## Control of the volume per atom of NiPdGe2 (Pmn2_1) by biaxial strain in the (001) plane

We determine, with SevenNet-l3i5 in SevenNet, the biaxial strain in the (001) plane at which NiPdGe2 (Pmn2_1) attains a volume per atom of 14.988 Å³ to within 0.010 Å³. The accessible settings are restricted to -4.5, -3, -1.5 and 0 %.

A first calculation at −1.5 % yields 15.048 Å³. With the value too high, the next step follows from physics: stretching a crystal usually gives it more volume. Hence −4.5 %, giving 14.927 Å³.

The last two results, joined by a straight line, meet the target near −3.0 %. At −3 %, the closest available setting, the value is 14.982 Å³. This is within tolerance of the target, and no further runs are needed.